The share of As replaced by Sb required for the Debye temperature of SnAs (rock salt) to reach 229.70 K, within a tolerance of 1.00 K, is located by a series of PET-OMAD-S runs in UPET. Runs could be performed at 0, 25, 75 and 100 % only.

At 75 %, a value of 216.04 K is obtained. The result is too low. Since a single run does not indicate which direction to take, a further calculation at 25 % is made, yielding 229.24 K. The result falls within the tolerance, and the search was terminated at this point.